Goal: find the biaxial strain in the (001) plane at which AuSn8Sb (C222) has a volume per atom of 27.973 Å³ (±0.030 Å³). All runs used r2SCAN in the unnamed plane-wave code. Runs are only available at 0, +0.75, +1.5 and +2.25 %.

The first run, at 0 %, gives 27.579 Å³. The value is too low, and since stretching a crystal usually gives it more volume, the next run uses +0.75 %. It gives 27.783 Å³.

A straight line through the last two runs reaches the target at about +1.45 %. The nearest available setting is +1.5 %, which gives 27.989 Å³. That is close enough, so the search stops after three runs.